To find the pressure at which the lattice parameter b of TiTaNbRu3 (Pmm2) is 6.134 Å, within 0.002 Å, I ran a series of calculations with r2SCAN in the unnamed plane-wave code. I should add that I can only run the calculations at 0, 2, 4 and 8 GPa and at nothing in between.

The first run, at 4 GPa, gave 6.108 Å.

Since the value was too low and pressure usually shortens the lattice parameters, the sensible next step was 0 GPa. It gave 6.134 Å.

Since this lies within the tolerance, the search was complete after two runs.